The goal is a net spin moment per atom of 0.67 μB for TaCrN2 (P4/mmm), within 0.01 μB. The setting varied is the biaxial strain in the (001) plane. Calculations use optB86b-vdW in VASP 6.6.1. The available settings are limited to 0, +1.5, +3 and +4.5 %.

The starting setting is 0 %. The calculated value there is 0.57 μB. The first run used the setting at one end of the range, and its value is too low. Only settings on one side of it remain. The next run uses +1.5 %. It gives 0.60 μB. The linear estimate through the two latest points is +5.0 %. Rounded to an available setting, this is +4.5 %. The calculation there gives 0.67 μB. This meets the tolerance. The workflow ends the search.